### Which of the crystals of space group R3m has the wanted mean nearest-neighbour distance

Among 9 crystals of space group R3m, a crystal with a mean nearest-neighbour distance of 2.135 Å, within 0.020 Å, is sought. Each mean nearest-neighbour distance comes from a PBE calculation in VASP, done one candidate after another. Known values of mean atomic mass for all candidates are as follows.

| candidate | mean atomic mass (u) |
|---|---|
| SiSn3Pb | 118.28 |
| CoAuSe2 | 103.46 |
| AlIn4P2N3 | 59.02 |
| Al8Bi4As3P | 81.72 |
| Si2Ge3C3 | 38.76 |
| GaIn3As3N | 81.62 |
| Zr2Pt2SiGe | 112.22 |
| SiGe2C | 46.34 |
| MgIrP2 | 69.62 |

Earlier results for crystals of space group R3m show that those with a higher mean atomic mass mostly have a larger mean nearest-neighbour distance, and this guides the choice.

Starting with Zr2Pt2SiGe, the mean nearest-neighbour distance comes out as 2.649 Å. Too high. Next comes SiGe2C, whose mean atomic mass is lower at 46.34 u, and it gives 2.126 Å. This is within the tolerance of the target, so this crystal is the one sought.